This section asks which of 9 crystals that contain gallium reaches a Young's modulus of 210 GPa, to within 6 GPa. Candidates are calculated one by one with PBEsol in VASP.

The formation energy of each candidate is known from earlier calculations. The following table lists these values.

| candidate | formation energy (eV/atom) |
|---|---|
| NbGaPb2O6 (P4/mmm) | -1.95 |
| Ga2TeS2 (I4_1md) | -0.57 |
| Ga3InP4 (I-42m) | -0.34 |
| Al2Ga2SbAs3 (Cmm2) | -0.28 |
| ScAl2GaN4 (Cm) | -1.28 |
| SrGa2Au3 (P6/mmm) | -0.48 |
| Ga2AsP (P3m1) | -0.34 |
| GaTlAsP (Pmm2) | -0.05 |
| Zn2Al3GaO8 (R-3m) | -2.52 |

Earlier results for crystals that contain gallium show that those with a higher formation energy mostly have a lower Young's modulus. This guides the choice of candidates.

The first candidate, Zn2Al3GaO8, gives 252 GPa. The result is above the target. The next candidate, NbGaPb2O6, has a higher formation energy of -1.95 eV/atom and gives 236 GPa. A straight line through the last two results puts the target at a formation energy of about -1.02 eV/atom. Of the crystals left, ScAl2GaN4 comes nearest (-1.28 eV/atom) and gives 207 GPa. With this result, the target of 210 GPa is met within the tolerance. The crystal sought has thus been found.